# Screening crystals of space group Fm-3m for a target minimum direct gap

Aim: among 9 crystals of space group Fm-3m, find one with a minimum direct gap of 7.129 eV, within 0.300 eV. Candidates are calculated one by one with r2SCANh in VASP 6.6.1. Structures come from an earlier relaxation with PBEsol. Each candidate's mean atomic mass is known beforehand and listed below.

```
candidate  mean atomic mass (u)
K6I3N                     62.93
NaPF6                     20.99
Na2ScCuF6                 26.85
NaAsF6                    26.49
NaSbF6                    32.34
Cs2TeCl6                  67.35
Li3As                     23.94
Li3Bi                     57.45
K6NCl3                    35.49
```

Among crystals of space group Fm-3m, those whose mean atomic mass is higher have mostly shown a smaller minimum direct gap in earlier results. The search uses this as a guide.

Starting with K6I3N, the calculated minimum direct gap is 0.652 eV.

The result is too low. Next comes NaAsF6, whose mean atomic mass is lower (26.49 u). It gives 6.974 eV.

This is the crystal that was wanted, and the search ends.